**Crystals of space group R-3m: locating a target elastic constant C12**

The target is an elastic constant C12 of 173 GPa, within 5 GPa, among 11 crystals of space group R-3m. Each candidate is calculated in turn with SevenNet-l3i5, using SevenNet 0.13.0. Known values of the mean nearest-neighbour distance from earlier calculations are collected for all candidates here.

```
candidate  mean nearest-neighbour distance (Å)
Zr4NbN5                                  2.285
LaTaSe2O2                                2.507
LaTaTe2O2                                2.635
NaTaAs2                                  2.746
Zr5Al2C3                                 2.450
Al4CoIr2                                 2.542
LaTaS2O2                                 2.440
Ta2BP                                    2.349
HgPbS2                                   2.864
Zr4TiO10                                 2.169
KYF4                                     2.326
```

Among crystals of space group R-3m, a larger mean nearest-neighbour distance has mostly gone with a lower elastic constant C12 in earlier results, and the search uses this to choose.

The search opens with HgPbS2, whose elastic constant C12 comes out as 73 GPa.

The value is below the target. A candidate with a smaller mean nearest-neighbour distance, LaTaS2O2 at 2.440 Å, gives 113 GPa.

With the result too low, Zr4NbN5 is chosen for its smaller mean nearest-neighbour distance of 2.285 Å. It returns 173 GPa.

The search ends here, since this crystal meets the target of 173 GPa.